# A search of crystals that contain oxygen by density

The question is which of 11 crystals that contain oxygen has a density of 4.5 g/cm³, within 0.1 g/cm³. I calculated the density for one candidate at a time, with CHGNet 0.3.0 in the chgnet package.

Below is the mean atomic mass of each candidate, known before the search.

| candidate | structure | mean atomic mass (u) |
|---|---|---|
| VO2 | I4_1/amd | 27.65 |
| TiGeO4 | I-4m2 | 30.75 |
| La2YAlO6 | R-3 | 48.97 |
| Si2SnCO8 | C2 | 26.24 |
| LaTaO4 | P-4m2 | 63.98 |
| NaLaZr2O6 | Pmma | 44.03 |
| Zn2CdO3 | Cm | 48.53 |
| Sc2O3 | Ia-3 | 27.58 |
| CO2 | Pccn | 14.67 |
| CuScO2 | R-3m | 35.12 |
| Na2TiWO6 | R3 | 37.37 |

The choice was guided by earlier results for crystals that contain oxygen. In those, a higher mean atomic mass mostly came with a higher density.

LaTaO4 came first. Its density is 8.4 g/cm³. Too high, so I picked VO2, whose mean atomic mass is lower at 27.65 u. Its result is 4.0 g/cm³. The linear estimate from the last two results points to a mean atomic mass near 31.78 u. The closest remaining candidate is TiGeO4, with 30.75 u. Its result is 4.5 g/cm³. That matches the target of 4.5 g/cm³. The search ends with this crystal, after three runs.